# Matching a target band gap within crystals of four elements

Using vdW-DF-cx in SIESTA, I calculate the band gap of 11 crystals of four elements one at a time until one reaches 2.11 eV within 0.08 eV. The geometries come from a prior relaxation carried out with r2SCAN. The candidates and their known mean atomic mass are as follows.

| candidate | structure | mean atomic mass (u) |
|---|---|---|
| ScGe3H3O6 | R3m | 27.84 |
| CsLaPb2O6 | P4/mmm | 78.22 |
| ZrHfTiN3 | I4mm | 59.93 |
| InCu3Ag2Sn2 | Pm | 94.83 |
| Nb2CrMoN2 | P4mm | 60.30 |
| Hf2WMoO10 | Cm | 56.91 |
| Co5IrWMo | Amm2 | 95.83 |
| BaLi2Ta2O7 | I4/mmm | 52.09 |
| BaHf2SnO6 | Pmm2 | 70.90 |
| CsCuMoS4 | F-43m | 60.09 |
| Ba2TiSnO6 | P4/mmm | 53.72 |

In earlier results for crystals of four elements, the band gap mostly went down when the mean atomic mass went up. This guides the search.

My first run is for Ba2TiSnO6, and the result is 1.85 eV. Since this falls short, the next candidate should have a lower mean atomic mass. I choose BaLi2Ta2O7, at 52.09 u, and get 2.12 eV. The result lies within the tolerance, so this crystal is the one sought.